Finding the strain along [001] under uniaxial stress that gives Nb3CN2 (C2/m) a chosen density

Let me now determine at which strain along [001] under uniaxial stress the density of Nb3CN2 (C2/m) equals 8.000 g/cm³ to within 0.008 g/cm³. I calculate it with PET-MAD-S 1.6, running UPET 0.3.1. Keep in mind that the only settings I am able to compute are 0, +1.2, +2.4 and +3.6 %.

To start, I take +1.2 % and get 7.982 g/cm³.

Since the value is too low and stretching a crystal usually lowers its density, I shift to 0 %. The result there is 8.020 g/cm³. The target 8.000 g/cm³ lies between the results for 0 % and +1.2 %, which are neighbouring settings, but neither is close enough. The nearer of the two is +1.2 %, with 7.982 g/cm³. A straight line between them would reach the target at about +0.6 %.